The question was at which thickness of a film with (11-20) faces the electron affinity of MgCd3Te4 (R3m) reached 3.806 eV, within 0.030 eV. It was answered with LDA calculations in SIESTA. All crystals were taken in structures that had already been relaxed with PBEsol. Runs were available for 4.6, 6.9, 9.2 and 11.5 Å, and only for these.

At 4.6 Å, the starting point, the result was 3.255 eV.

Next came 6.9 Å, which gave 3.648 eV. It was chosen because the first run, made at an extreme setting, had given a value that was too low, leaving settings on one side only.

The step had been in the right direction but too short. The next run, at 11.5 Å, went further and gave 3.882 eV.

Since the results at 6.9 Å and 11.5 Å bracketed the target, the next run was at 9.2 Å, which lies between them. The result was 3.790 eV.

The search ended here, since the result was within the tolerance.